### Screening crystals of space group Pmm2 for a given effective electron mass

The aim here is to find, among 12 crystals of space group Pmm2, one with an effective electron mass of 0.584 mₑ to within 0.030 mₑ. Each candidate is calculated in turn using SCAN in VASP. The geometries were taken from an earlier relaxation carried out with PBEsol.

For reference, the following table lists the band gap of each candidate, taken from earlier calculations.

| candidate | band gap (eV) |
|---|---|
| SiSn3O8 | 1.891 |
| KNaAgI3 | 2.807 |
| Al5InAs4P2 | 1.512 |
| Al5InSb2As4 | 0.823 |
| AlGaInAs3 | 0.719 |
| Sr2ZrSnO6 | 3.306 |
| Ba3ZrTi2O9 | 2.611 |
| Sr2HfTiO6 | 2.786 |
| KCuAgI3 | 1.989 |
| Ba2ScTaO6 | 1.506 |
| Ti2SnPb3O9 | 2.485 |
| Sr2ZrHfO6 | 4.082 |

Looking at earlier results for crystals of space group Pmm2, a larger band gap usually comes with a larger effective electron mass. The search makes use of this.

We begin with Sr2ZrSnO6, whose effective electron mass comes out as 0.335 mₑ.

That is too low, so we turn to a crystal with a larger band gap: Sr2ZrHfO6, whose band gap is 4.082 eV. It gives 0.596 mₑ.

That settles it: this is the crystal the search set out to find.